# Locating a given minimum direct gap among crystals of three elements

The aim is to identify, among 10 crystals of three elements, a crystal whose minimum direct gap is 1.257 eV to within 0.100 eV. Candidates are calculated one after another with LDA using GPAW.

For reference, the volumes per atom of the candidates, taken from earlier calculations, are as follows.

| candidate | volume per atom (Å³) |
|---|---|
| LaAlO3 (cubic perovskite) | 10.521 |
| MgSiN2 (I-42d) | 10.406 |
| Ga2CdSe4 (I-4) | 24.359 |
| Zn2TeSe (R3m) | 24.066 |
| Al3GaP4 (P-43m) | 20.085 |
| RbLuO2 (R-3m) | 17.613 |
| ZnBeS2 (P3m1) | 16.174 |
| B2SbAs (R3m) | 15.295 |
| ScGaN2 (P3m1) | 12.554 |
| CaMg2P2 (P-3m1) | 20.469 |

The search draws on a tendency seen in earlier results for crystals of three elements, where those with a larger volume per atom mostly have a smaller minimum direct gap.

The search starts with LaAlO3, which gives 3.546 eV.

The value is above the target. Next comes a crystal with a larger volume per atom: CaMg2P2, at 20.469 Å³. Its result is 2.366 eV.

To bring the result down, a crystal with a larger volume per atom is chosen, namely Ga2CdSe4 at 24.359 Å³, and it yields 1.304 eV.

As the result falls within the tolerance, this crystal is the one the search was for.